# Crystals with the Heusler structure screened by Fermi velocity

This search looked for a crystal among 10 crystals with the Heusler structure whose Fermi velocity came to 2.3 ×10⁵ m/s within 0.2 ×10⁵ m/s, calculating each candidate in turn with OFR2 in VASP 6.6.1. Values of the volume per atom, taken from earlier calculations, were available for all candidates and are listed below.

| candidate | volume per atom (Å³) |
|---|---|
| ScPd2Sn | 17.2 |
| MnAu2Sn | 18.1 |
| MnPt2Sn | 16.2 |
| MnCo2Pb | 13.6 |
| MnInCo2 | 12.8 |
| LuPd2Sn | 18.2 |
| MnAg2Sn | 17.9 |
| MnCo2Sn | 12.9 |
| MnPd2Sn | 15.9 |
| TiPd2Sn | 16.3 |

Since earlier results for crystals with the Heusler structure had mostly paired a larger volume per atom with a higher Fermi velocity, this relation was used to pick the next candidate. MnPt2Sn was calculated first and gave 7.2 ×10⁵ m/s. The value lay above the target. MnInCo2, with a smaller volume per atom of 12.8 Å³, was calculated next and gave 2.2 ×10⁵ m/s. This crystal met the tolerance, and the search stopped after two runs.